## Search over shear strain between [001] and [100] for a target Fermi velocity in NbW2Mo (Imm2)

The task for NbW2Mo (Imm2) is to find the shear strain between [001] and [100] that brings its Fermi velocity to 7.40 ×10⁵ m/s, within 0.01 ×10⁵ m/s, using PBE calculations in VASP 6.6.1. Of all possible settings, only 0, +1.8, +3.6 and +5.4 % can be used in a run.

The search starts at +1.8 %, which gives 7.44 ×10⁵ m/s. The value lies above the target. Since one run cannot tell which direction helps, a second is made at +3.6 %, with 7.40 ×10⁵ m/s. That is within tolerance, so the search stops here.